Target mean nearest-neighbour distance of Ag3Sb (Pmm2): search over biaxial strain in the (100) plane

At which biaxial strain in the (100) plane does the mean nearest-neighbour distance of Ag3Sb (Pmm2) reach 2.934 Å, within 0.002 Å? Calculations with r2SCAN in VASP 6.6.1 answer this. Runs are possible only at the following settings: -2, -1, 0, +1 and +2 %.

At +2 % the result is 2.947 Å.

The current value is too high. It is known that stretching a crystal usually moves its atoms apart. The next setting is therefore +1 %, giving 2.934 Å. This is within the tolerance. The search is complete after two runs.